Here the aim is to adjust the strain along [001] under uniaxial stress until the uniaxial stress of Hf2TiNbO8 (P-42m) comes within 0.600 GPa of 5.374 GPa. Each run is a calculation with MACE-MPA-0 in MACE. In the present case, a calculation can be run at -1.6, -0.8, +0.8 and +1.6 % only.

At −0.8 %, the calculated value is −2.964 GPa.

The current value is too low. From physics we expect the following: more stretching needs more tensile stress. Following this, we continue with +0.8 % and obtain 2.898 GPa.

The last two runs define a straight line, which crosses the target at approximately +1.48 %. At the nearest available setting, +1.6 %, we obtain 5.697 GPa.

This lies within the tolerance, and we stop the search at this point.